For AlIr (CsCl type), we search for the pressure that gives a Fermi velocity of 4.08 ×10⁵ m/s within 0.01 ×10⁵ m/s, using PBEsol in the unnamed code. The data set contains runs at 0, 2, 6 and 8 GPa only.

The first run, at 0 GPa, gives 3.95 ×10⁵ m/s. The search opens at the extreme setting, and the result falls short of the target. Settings on one side are all that is left, and the next run, at 6 GPa, yields 4.08 ×10⁵ m/s. With this result inside the tolerance, the search is complete.